**Matching a target volume per atom within a set of crystals of space group P-4m2**

The task is to identify, among 11 crystals of space group P-4m2, a crystal whose volume per atom equals 9.62 Å³ within 0.60 Å³. Calculations are performed with PBE in VASP for one candidate at a time.

The following table lists the mean atomic mass of each candidate, which is already known.

\begin{tabular}{lr}
\hline
candidate & mean atomic mass (u) \\
\hline
Zn4S3O & 46.71 \\
ZnBe2Te5 & 90.18 \\
MgZnTe2 & 86.22 \\
Ga4SbP3 & 61.70 \\
Si3Sn2 & 64.33 \\
Zr2PdS3 & 64.17 \\
Hf2WS2 & 120.99 \\
B & 10.81 \\
Ca3Si2N & 31.74 \\
CuGe2F4 & 40.69 \\
ErGaP2 & 74.73 \\
\hline
\end{tabular}

Since earlier results for crystals of space group P-4m2 show a larger volume per atom mostly accompanying a higher mean atomic mass, this relation serves as a guide in the search. The first candidate is Si3Sn2, for which the volume per atom comes out as 21.60 Å³. To bring the value down toward the target, a crystal with a lower mean atomic mass is chosen next: Ca3Si2N, at 31.74 u, which gives 22.40 Å³. The calculation for Ca3Si2N does not follow the rule of thumb and leaves the value further from the target. The mean atomic mass is therefore not the sole factor, and the search continues. To bring the value down toward the target, a crystal with a lower mean atomic mass is chosen next: B, at 10.81 u, which gives 9.45 Å³. This lies within the tolerance around the target of 9.62 Å³, so this crystal is the one sought, found after three runs.